### Picking a crystal by its bulk modulus from crystals of three elements

Among 12 crystals of three elements, we want one whose bulk modulus comes to 240.55 GPa, within 6.00 GPa. The calculations use PET-OMat-S in UPET, one candidate at a time.

Each candidate's volume per atom is known from earlier calculations, as shown in this table:

| candidate | structure | volume per atom (Å³) |
|---|---|---|
| MoSiC2 | P6_3mc | 11.6 |
| LuCoRh | Imma | 16.0 |
| FePt3B4 | Pm | 10.2 |
| Ir3TeSe5 | Cm | 20.9 |
| NbSnBi | Cc | 23.9 |
| IrWO5 | Amm2 | 13.6 |
| Hf2VC3 | C2/m | 11.4 |
| ZnBiS | Pnma | 27.7 |
| Mn3Cu3Sn2 | P4mm | 14.6 |
| FeNiSi | Cmcm | 11.0 |
| HfTiB2 | P2_1/m | 11.9 |
| NiPd5C2 | C2 | 12.9 |

Earlier results for crystals of three elements show that those with a larger volume per atom mostly have a lower bulk modulus. We use this to guide our choice.

First we calculate MoSiC2 and get a bulk modulus of 199.00 GPa.

Since the result is too low, the next candidate should have a smaller volume per atom. We take FePt3B4 (10.2 Å³) and get 241.72 GPa.

This crystal meets the target of 240.55 GPa, so no more candidates need to be checked. In total the search took two runs.